At which strain along [100] under uniaxial stress does the volume per atom of HfGePb2N4 (Cm) come to 17.173 Å³, within 0.010 Å³? Calculations with MACE-MPA-0 in MACE 0.3.16 give the answer. Calculations are available only at the following settings: 0, +1, +2 and +3 %.

A first calculation at +2 % yields 17.090 Å³. Given that the value is too low and that stretching a crystal usually gives it more volume, the appropriate next setting is +3 %. It yields 17.175 Å³. This meets the target within the tolerance. In total the search took two runs.